The task: find the pressure at which AlCuAg (Imm2) has a density of 8.094 g/cm³, give or take 0.020 g/cm³. Each trial is a PBEsol calculation run in VASP. Only the settings 0, 1.5, 3 and 6 GPa are open to us, so we work with these.

We start at 0 GPa. The result is 7.772 g/cm³.

With the result too low, we use a piece of physics: pressure raises the density. That puts the next setting at 1.5 GPa, and the calculation gives 7.860 g/cm³.

The last two runs define a straight line that meets the target at around 5.5 GPa. At 6 GPa, the closest setting, we get 8.103 g/cm³.

We are within the tolerance now, and the search stops.

The table below lists every run described above, in the order in which it was made.

```json
[
  {"pressure (GPa)": 0, "density (g/cm³)": 7.772},
  {"pressure (GPa)": 1.5, "density (g/cm³)": 7.860},
  {"pressure (GPa)": 6, "density (g/cm³)": 8.103}
]
```